Finding the thickness of a film with (10-10) faces at which LiBr (wurtzite) has the desired minimum direct gap

At what thickness of a film with (10-10) faces does the minimum direct gap of LiBr (wurtzite) reach 4.64 eV, within 0.02 eV? This is determined by calculations with LDA in PySCF 2.15.1. The crystal structures had been relaxed beforehand with a different method, PBEsol. Runs can be carried out at the following settings only: 3.6, 7.2, 10.7 and 14.3 Å.

The search begins at 3.6 Å, with a result of 5.26 eV. Since the first run was made at an extreme setting and returned a value that was too high, the search can continue in one direction only. The next run used 7.2 Å and gave 4.84 eV. The direction was correct but the distance insufficient, so 10.7 Å is tried next. It yields 4.69 eV. The last step went the right way but not far enough, so the next run is at 14.3 Å. It gives 4.63 eV. Since this is within the tolerance, the search is closed, having taken four runs in total.